For TaNbO5 (I4mm), we seek the pressure that brings the volume per atom to 18.516 Å³, allowing a deviation of 0.050 Å³. The values come from UPET 0.3.1 calculations with PET-OMat-S. Calculations are available at 0, 2, 4, 6 and 8 GPa and at no other settings.

The first run, at 0 GPa, gives 19.490 Å³. With the current result too high, the next step follows from the fact that pressure lowers the volume per atom. That step is 4 GPa, and its value is 18.929 Å³.

Since the value moved towards the target without getting there, 8 GPa, further in the same direction, is tried next and gives 18.397 Å³. With the target between the values at 4 GPa and 8 GPa, the next setting is 6 GPa, lying between these two. The result is 18.663 Å³. Although the results for the neighbouring settings 6 GPa and 8 GPa enclose the target of 18.516 Å³, both remain outside the tolerance. The best of them is 8 GPa, which gives 18.397 Å³. By linear interpolation the target would be reached at about 7.1 GPa.

Each of the runs discussed so far appears in the table that follows, arranged in order of execution.

\begin{tabular}{lr}
\hline
pressure (GPa) & volume per atom (Å³) \\
\hline
0 & 19.490 \\
4 & 18.929 \\
8 & 18.397 \\
6 & 18.663 \\
\hline
\end{tabular}